Among 12 films with (001) faces, which one has an ionisation energy of 6.591 eV, to within 0.200 eV? Candidates are calculated one after the other with HSE06@PBE in GPAW. The crystal structures used in these calculations had previously been relaxed with PBE. The following table gives the band gap of each candidate, taken from previous calculations.

| candidate | crystal structure | film | band gap (eV) |
|---|---|---|---|
| NbInO4(001) | P2/c | 5.2 Å | 4.4 |
| KNa2I3(001) | – | 11 Å, Na at the surface | 4.2 |
| KI(001) | rock salt | 7.2 Å | 4.9 |
| Mg2ZnO3(001) | Immm | 13.6 Å | 3.1 |
| Ga2Ge2O7(001) | C2/c | 13.9 Å | 4.4 |
| SiO2(001) | – | 7 Å, O at the surface | 5.5 |
| Ba2SnO4(001) | I4/mmm | 13.4 Å | 3.7 |
| SiGe4(001) | C2/m | 5.5 Å, H-capped | 2.7 |
| NaBiO2(001) | C2/c | 4.8 Å | 3.6 |
| RbF(001) | rock salt | 17.2 Å | 6.8 |
| PbS(001) | rock salt | 12.1 Å | 1.8 |
| ZrHfO4(001) | P2_1 | 15.9 Å | 4.2 |

In earlier results for films with (001) faces, those with a larger band gap have mostly shown a higher ionisation energy. The search makes use of this relation when selecting candidates. Starting with Ga2Ge2O7(001), the result obtained is 8.737 eV. The target has been exceeded, which calls for a smaller band gap. The next candidate is SiGe4(001), with 2.7 eV, and the result is 5.577 eV. Fitting a straight line to the last two points gives a band gap of roughly 3.2 eV for the target. Among the candidates left, Mg2ZnO3(001), with 3.1 eV, is closest. Its result is 5.792 eV. Being below the target, this result points to a crystal with a larger band gap. Ba2SnO4(001), whose band gap is 3.7 eV, gives 4.947 eV. The result for Ba2SnO4(001) moved away from the target, contrary to the rule of thumb, which shows that the band gap is not the only factor. The search continues. Since the result falls short of the target, the next candidate should have a larger band gap. KNa2I3(001), at 4.2 eV, is selected and yields 6.779 eV. This crystal is therefore the one sought, and the search ends after five runs.